We look for the strain along [001] under uniaxial stress at which the minimum optical phonon frequency of TiAl3 (I4/mmm) reaches 204.56 cm⁻¹ within 0.70 cm⁻¹, and answer this with PBEsol calculations in VASP 6.6.1. Calculations are possible at -0.8, 0, +0.8 and +1.6 % and at no intermediate or further settings.

The first run, at 0 %, gives 202.57 cm⁻¹. To find the direction from a value that is too low, we add a run at +0.8 %, which yields 199.21 cm⁻¹.

Drawing a straight line through the last two results, we expect the target at about −0.47 %. The nearest setting, −0.8 %, yields 205.90 cm⁻¹. Since −0.8 % and 0 % are adjacent settings whose results lie on either side of 204.56 cm⁻¹, and neither lies within the tolerance, the search stops here. It reports −0.8 % as the closest, with 205.90 cm⁻¹, and estimates from a straight line that the target corresponds to about −0.48 %.